# Finding the share of Ge replaced by Sn that gives GeS2 (P4_2/nmc) a chosen mean nearest-neighbour distance

We want the mean nearest-neighbour distance of GeS2 (P4_2/nmc) to equal 2.2605 Å, within 0.0030 Å. The setting we vary is the share of Ge replaced by Sn. Each run is a PBE+D3(BJ) calculation in the unnamed code. Keep in mind that only a few settings are available. They are 0, 25, 50, 75 and 100 %.

We begin at 25 %. The first run gives 2.2660 Å.

The result is above the target. We do not yet know the direction to move. We try 50 % and get 2.2778 Å.

The last step went the wrong way. So we move to the other side, to 0 %. It gives 2.2508 Å.

The search ends without a match. The target is 2.2605 Å. It lies between the results for 0 % and 25 %, which are neighbouring settings. Neither result is within the tolerance. 25 % comes closest, with 2.2660 Å. By linear interpolation, the target would be reached at about 16 %.